## Looking among crystals of space group R-3 for a given volume per atom

The target is a volume per atom of 10.62 Å³, within 0.50 Å³, and the candidates are 12 crystals of space group R-3. Calculations with PBE in VASP 6.6.1 are run for one of them at a time.

The table below lists the known mean atomic mass of each candidate.

| candidate | mean atomic mass (u) |
|---|---|
| La2HfPbO6 | 76 |
| Li2NbSbO6 | 32 |
| V3CrTe6 | 97 |
| Li3VF6 | 19 |
| CoCu5Sn6 | 91 |
| MnNiO3 | 32 |
| NdFe6Te8 | 100 |
| ZnIn2GeO6 | 46 |
| Na2HfWO6 | 50 |
| HfMnO3 | 56 |
| LiSbO3 | 35 |
| Ba2ScTaS6 | 69 |

Among crystals of space group R-3, a higher mean atomic mass has mostly gone with a larger volume per atom in earlier results. We use this to decide which candidate to try.

We start with ZnIn2GeO6, which gives 11.62 Å³. Since the value is too high, we pick a candidate with a lower mean atomic mass. That is LiSbO3, at 35 u, which yields 11.86 Å³. Contrary to the rule of thumb, LiSbO3 took us further from the target. The mean atomic mass alone does not decide the outcome, and we carry on. We are above the target, so we move to a lower mean atomic mass and take Li2NbSbO6 (32 u). The result is 10.79 Å³. That matches the target of 10.62 Å³, so this crystal is the one sought.